At what isotropic strain does the volume per atom of Si (diamond) reach 19.4 Å³, within 0.1 Å³? Calculations with PBEsol in the unnamed code are used to answer this. Calculations are available at the following settings only: -2.5, -2, -1.5, -1, -0.5, 0, +0.5, +1, +1.5, +2, +2.5 and +3 %.

A first run at 0 % gives 20.1 Å³.

Given that a stretched lattice has more volume per atom, a value that is too high points towards -1 %. The run at that setting gives 19.5 Å³. The result meets the target within the tolerance, and the search stops here, after two runs.